## Step by step: matching a target density among crystals that contain antimony

We have 15 crystals that contain antimony, and we want to find one with a density of 12.006 g/cm³, within 0.200 g/cm³. The density is calculated with PBEsol in Quantum ESPRESSO, one candidate at a time.

To guide the search, we can use the mean atomic mass, which is known for all candidates. Here it is:

| candidate | mean atomic mass (u) |
|---|---|
| WSbO5 (Pnma) | 55.09 |
| NaSbO3 (Pnma) | 38.55 |
| Hf6AlBSb (P-6) | 136.72 |
| Cd2Sb2O7 (Fd-3m) | 52.76 |
| MnCuSb (I-4m2) | 80.08 |
| BaVSb2 (I4/mmm) | 107.95 |
| Al4SbP3 (P-43m) | 40.33 |
| Si2Sb2O (Cmc2_1) | 63.14 |
| VRuSb (half-Heusler) | 91.26 |
| SrCa2SbN (P4/mmm) | 60.71 |
| Ba2InSbTe5 (Cmc2_1) | 127.69 |
| Mn2NiPdSb2 (P-62m) | 86.42 |
| Nb2SbAsO8 (P1) | 42.54 |
| InBSbP (Pmm2) | 69.59 |
| GaIn2SbN2 (P3m1) | 74.86 |

Among crystals that contain antimony, a higher mean atomic mass mostly goes together with a higher density, as earlier results show. This gives us a useful hint for choosing the next candidate. First we take Al4SbP3, for which the density is 2.993 g/cm³. Too low, so next comes Hf6AlBSb with a higher mean atomic mass of 136.72 u, giving 12.030 g/cm³. Because this result is within the tolerance, this crystal is the one we were looking for.